The thickness of a film with (110) faces at which the band gap of InAs (zinc blende) attains 0.494 eV, to within 0.060 eV, is to be determined. For this purpose, calculations are carried out with PBEsol using VASP 6.6.1. Relaxation of the crystal structures had been carried out with PBE before the present calculations were made. The settings open to calculation are restricted to 4.4, 8.8, 13.1 and 17.5 Å.

A first calculation is made at 4.4 Å, giving 1.465 eV.

A value that is too high was obtained in the first run, which used the end point of the range of settings. The remaining settings all lie on one side of it, and 8.8 Å is taken next. It gives 0.758 eV.

The target has been approached but not reached, and the next run is accordingly made further on, at 13.1 Å. The result is 0.457 eV.

Since this falls within the tolerance, the search is complete, three runs having been made.

The complete set of runs discussed above is given in the table that follows, arranged in the order of execution.

```
thickness (Å)  band gap (eV)
4.4                    1.465
8.8                    0.758
13.1                   0.457
```